The task is to find the pressure at which ZnF2 (rutile) has a width of the top valence band of 1.41 eV, within 0.01 eV, using PBE in the unnamed plane-wave code. The choice is limited to -2, -1, 0, 0.9, 2.1, 4.5, 9, 15, 22.5 and 30 GPa, since runs are possible only there.

Starting at 15 GPa, the value is 1.37 eV. A second run is needed to find the direction, as the value is too low. At 4.5 GPa it gives 1.25 eV. Wrong direction: the next run, at 30 GPa on the other side, gives 1.44 eV. A linear estimate from the last two runs puts the target near 25.97 GPa. The closest available setting is 22.5 GPa, which gives 1.41 eV. The search therefore ends, since the result is within the tolerance.